### Search among crystals of space group Cc that contain oxygen for a target transverse speed of sound

Which of 13 crystals of space group Cc that contain oxygen has a transverse speed of sound of 2.734 km/s, within 0.090 km/s? The transverse speed of sound is calculated one candidate at a time with MACE-MPA-0 in MACE 0.3.16.

Earlier calculations give the volume per atom for each candidate. These values are listed below.

| candidate | volume per atom (Å³) |
|---|---|
| BaGa2O4 | 16.5 |
| GeCO4 | 13.1 |
| Al2Ga2CO4 | 13.2 |
| HfGeN2O | 17.1 |
| SiGeCSO | 17.1 |
| YNbCd2O6 | 15.4 |
| HfSiN2O | 15.2 |
| TaSbO5 | 12.2 |
| Mg2SiGeO6 | 11.0 |
| Ti2N2O | 10.7 |
| SiSnN2O | 15.4 |
| YNbMn2O6 | 14.2 |
| Mg2SiSnO6 | 12.0 |

Earlier data on crystals of space group Cc that contain oxygen show a trend. A larger volume per atom mostly comes with a lower transverse speed of sound.

YNbMn2O6 is calculated first. The transverse speed of sound is 2.287 km/s. The value is below the target, so we pick a smaller volume per atom. GeCO4 has 13.1 Å³ and gives 2.733 km/s. This crystal is the one that was looked for.